Target: an ionisation energy of 4.642 eV, within 0.040 eV. Candidates: 12 films that contain tellurium. Method: PBEsol in GPAW with local orbitals, one candidate per run. Structural relaxation was done in advance, with r2SCAN. The table lists the band gap of every candidate, taken from earlier calculations.

| candidate | crystal structure | film | band gap (eV) |
|---|---|---|---|
| RbInTe2(101) | I4/mcm | 11.3 Å | 1.399 |
| Zn5Te4Se(010) | Cm | 4.2 Å | 2.628 |
| GeSn2Te2Se(11-20) | P3m1 | 8.5 Å | 0.790 |
| YTeCl(11-20) | P6_3mc | 4.2 Å | 1.844 |
| ZnCd2Te2Se(010) | Imm2 | 4.4 Å | 1.648 |
| Ge2BiSbTe5(010) | Cm | 6.1 Å | 0.916 |
| HgCdTe2(11-20) | P3m1 | 4.6 Å | 2.078 |
| SnPbTe2(110) | P4/mmm | 6.4 Å | 0.844 |
| ZnHgTeSe(11-20) | P3m1 | 8.6 Å | 1.137 |
| PbTe(010) | NiAs type | 7.7 Å | 0.645 |
| Sc2GeTe4(100) | I-4m2 | 5.8 Å | 0.835 |
| Ge6TeSe5(010) | Cm | 5.9 Å | 1.111 |

The choice of the next candidate follows a trend from earlier results for films that contain tellurium: where the band gap is larger, the ionisation energy is mostly higher as well. First, SnPbTe2(110) is calculated. Result: 4.281 eV. This is too low, so the next candidate has a larger band gap: RbInTe2(101), with 1.399 eV. It gives 4.646 eV. RbInTe2(101) meets the target of 4.642 eV with 4.646 eV, after two runs.